**The density of states near the Fermi level of crystals of space group P4mm: a search for a target value**

Here we search among crystals. There are 10 crystals of space group P4mm to choose from. We want a density of states near the Fermi level of 0.752 states/eV per atom (within 0.040 states/eV per atom). Each calculation uses VASP 6.6.1 with LDA and covers one candidate. A note on structures. These were relaxed with PBE before the calculations here.

We already know the mean atomic mass for every candidate. Here it is:

| candidate | mean atomic mass (u) |
|---|---|
| LaCeTa2Te2 | 149 |
| NbCr2WN2 | 68 |
| NaSr2CBr | 58 |
| MgHfOs2C4 | 79 |
| NiPtSiGe | 89 |
| Ta4PBr | 139 |
| Co2Cu4PdPt | 84 |
| FeCoNiPt | 92 |
| MgTiOs2C4 | 63 |
| LaCeTa2Se2 | 133 |

Among crystals of space group P4mm, a higher mean atomic mass mostly goes with a higher density of states near the Fermi level. This guides our choice.

We start with LaCeTa2Te2. The result is 1.626 states/eV per atom.

Above the target, so the next candidate should have a lower mean atomic mass. MgHfOs2C4, at 79 u, gives 0.498 states/eV per atom.

A linear estimate gives a mean atomic mass of about 95 u. We choose FeCoNiPt, whose mean atomic mass of 92 u is the closest remaining. The calculation gives 1.038 states/eV per atom.

Draw a straight line through the last two results. It puts the target at a mean atomic mass of about 85 u. Of the candidates left, Co2Cu4PdPt comes nearest, at 84 u. It gives 0.794 states/eV per atom.

The search is over, and it found no match. Keep in mind what the rule told us. The wanted mean atomic mass lies between 79 u and 84 u. Every untried candidate falls outside this range. For reference, Co2Cu4PdPt gave the closest result, 0.794 states/eV per atom.